This search finds the pressure for which K2GaBO4 (F-43m) reaches a mean nearest-neighbour distance of 1.9156 Å, with a tolerance of 0.0020 Å. Runs use PBEsol in the unnamed code. Calculations can be set up at 0, 2.5, 5 and 7.5 GPa and at no other settings.

At 0 GPa, the result is 1.9292 Å. The current value is too high, and pressure usually brings the atoms closer together. The search therefore moves to 5 GPa. The result there is 1.9045 Å. From a straight line through the last two points, the target lies near 2.8 GPa. At 2.5 GPa, the nearest setting, the result is 1.9164 Å. With this result inside the tolerance, the search ends. It took three runs.